The question is which of 16 films that contain thorium has an ionisation energy of 5.1 eV, within 0.2 eV. We calculate the ionisation energy one candidate at a time, with PBEsol in the unnamed plane-wave code. Before choosing, we list the band gap of each candidate, which earlier calculations have already provided.

<table>
<tr><th>candidate</th><th>crystal structure</th><th>film</th><th>band gap (eV)</th></tr>
<tr><td>ThHfSi2O8(100)</td><td>I-4m2</td><td>10.3 Å</td><td>4.21</td></tr>
<tr><td>Th2CeO6(001)</td><td>Immm</td><td>17.5 Å</td><td>1.77</td></tr>
<tr><td>ThHfAg2P2O2(100)</td><td>–</td><td>8 Å, Hf at the surface</td><td>0.24</td></tr>
<tr><td>ThSbTe(100)</td><td>P4/nmm</td><td>8.8 Å</td><td>0.28</td></tr>
<tr><td>ThTi2O6(010)</td><td>C2/m</td><td>3.8 Å</td><td>3.34</td></tr>
<tr><td>ThNa2F6(10-10)</td><td>P-62m</td><td>15.6 Å</td><td>6.51</td></tr>
<tr><td>ThGeO4(001)</td><td>I4_1/a</td><td>8.6 Å</td><td>3.77</td></tr>
<tr><td>ThSO(100)</td><td>P4/nmm</td><td>7.9 Å</td><td>2.13</td></tr>
<tr><td>ThSeO(100)</td><td>P4/nmm</td><td>10.0 Å</td><td>1.29</td></tr>
<tr><td>ThS2(001)</td><td>Pnma</td><td>8.6 Å</td><td>2.84</td></tr>
<tr><td>Th5Si5Se4O16(110)</td><td>–</td><td>13 Å, Se at the surface</td><td>1.57</td></tr>
<tr><td>Th5Si5S4O16(110)</td><td>–</td><td>13 Å, S at the surface</td><td>2.08</td></tr>
<tr><td>ThAgPO(100)</td><td>P4/nmm</td><td>4.0 Å</td><td>0.16</td></tr>
<tr><td>ThBaTe4(110)</td><td>C2/m</td><td>5.7 Å</td><td>1.01</td></tr>
<tr><td>ThCl4(110)</td><td>I4_1/amd</td><td>14.9 Å</td><td>3.69</td></tr>
<tr><td>ThSiO4(110)</td><td>I4_1/amd</td><td>7.6 Å</td><td>4.11</td></tr>
</table>

We are guided by earlier results for films that contain thorium, in which those with a larger band gap mostly show a higher ionisation energy. First we calculate Th5Si5S4O16(110) and obtain 6.0 eV. The result exceeds the target. Next comes ThBaTe4(110), with a smaller band gap of 1.01 eV, and it gives 5.1 eV. That matches the target of 5.1 eV, so this crystal is the one sought.